### Screening crystals that contain selenium by band gap

Which of these 12 crystals that contain selenium reaches a band gap of 0.544 eV? A miss of up to 0.070 eV is allowed. We compute the band gap of one candidate after another, using revPBE in FLEUR MaX-R8.1. Structural relaxation was done first, with PBE, not with the method used for the values here. The mean atomic mass is already known for every candidate. It is listed below.

| candidate | structure | mean atomic mass (u) |
|---|---|---|
| Hg2TeSe | P3m1 | 151.9 |
| CdSe | wurtzite | 95.7 |
| Li8Se3O | Pm-3m | 25.7 |
| Mg2Cd2Te3Se | Amm2 | 91.9 |
| Hg2SeS | P-4m2 | 128.1 |
| LuTlSeS | R3m | 122.6 |
| ZnCdSeS | P3m1 | 72.2 |
| Cd2TeSe | P-4m2 | 107.8 |
| Hg2TeSe | P-4m2 | 151.9 |
| Pb6SeS5 | P-3m1 | 123.5 |
| MgZnSe2 | P6_3mc | 61.9 |
| Mn2TeSe | P-6m2 | 79.1 |

Among crystals that contain selenium, a higher mean atomic mass mostly goes with a smaller band gap. We use this to choose the next candidate.

1. First up is MgZnSe2, with a result of 1.683 eV.
2. Too high. The next candidate should have a higher mean atomic mass. We take LuTlSeS (122.6 u), which gives 1.190 eV.
3. That is too high. So we pick a crystal with a higher mean atomic mass: Hg2TeSe (P3m1), whose mean atomic mass is 151.9 u. It gives 0.000 eV.
4. A straight line through the last two results puts the target at a mean atomic mass of about 138.5 u. Of the candidates left, Hg2SeS comes nearest, at 128.1 u, and it gave 0.000 eV.
5. The result is below the target. We move to Pb6SeS5, with a lower mean atomic mass of 123.5 u. Its result is 0.545 eV.

That matches 0.544 eV. The search ends after five runs.